Task: find which of 17 crystals of four elements has an effective electron mass of 0.77 mₑ, within 0.04 mₑ. The effective electron mass is calculated for one candidate at a time, with LDA in VASP. Geometry relaxation was done with a different method, PBE, before these calculations. Earlier calculations give the band gap of each candidate:

```
candidate,structure,band gap (eV)
Zn2Cd3HgS6,P3m1,0.497
Ca2TiPbO6,P4/mmm,0.449
Ba2Sn3PbO9,P4/mmm,0.595
ScAlInN3,P3m1,1.558
Al3GaB2As6,Cm,0.307
Li2TaPO6,R-3,3.445
Ge2CSO,Cc,1.393
Ga4Te2SeS,Pm,0.675
BaZr2SnO6,Pmm2,2.825
YScSi2O7,C2,4.499
Cs2SnI3Cl3,Fmm2,0.692
Ba3Zr2SnO9,Cmmm,3.485
Al3GaIn2N6,P3m1,1.012
KNaPdH4,I-4m2,2.142
Li2HgSi2O6,R-3,1.473
ZrTi2Pb3O9,P4mm,1.733
Al3GaIn2P6,P3m1,0.969
```

Guide for the choice: among crystals of four elements, a larger band gap has mostly come with a larger effective electron mass in earlier results.

Ca2TiPbO6 is calculated first and gives 0.21 mₑ. Too low, so we look for a larger band gap. KNaPdH4 has 2.142 eV. It gives 0.62 mₑ. A straight line through the last two results puts the target at a band gap of about 2.761 eV. Of those left, BaZr2SnO6 comes nearest (2.825 eV). It gives 0.76 mₑ. At 0.76 mₑ, BaZr2SnO6 is close enough to 0.77 mₑ. The search ends after three runs.